Calculations with UPET, using PET-OMat-S, are performed candidate by candidate in order to find which of 13 crystals of space group P-6m2 has a mean nearest-neighbour distance of 2.5579 Å, within 0.0400 Å.

The following table lists the known mean atomic mass of all candidates.

| candidate | mean atomic mass (u) |
|---|---|
| Ta6VSiC4 | 101 |
| Ba2AgAuP2 | 107 |
| NiCu2Sn | 76 |
| Fe12SnPbBi2 | 88 |
| Cu3Au3Sn2 | 127 |
| FeNiIr2 | 125 |
| Sr2AgAuBi2 | 150 |
| MgCdTe2 | 98 |
| Al7Co | 31 |
| Y2NiSnS6 | 55 |
| V2CN | 32 |
| Co3Ge2 | 64 |
| InBC | 46 |

Among crystals of space group P-6m2, a higher mean atomic mass has generally gone together with a larger mean nearest-neighbour distance in earlier results. The search makes use of this.

Starting with NiCu2Sn, one obtains a mean nearest-neighbour distance of 2.4411 Å. The value lies below the target, and Fe12SnPbBi2, whose mean atomic mass of 88 u is higher, is tried next. The result is 2.5543 Å. The result agrees with the target of 2.5579 Å to within the tolerance, so this crystal is the one required.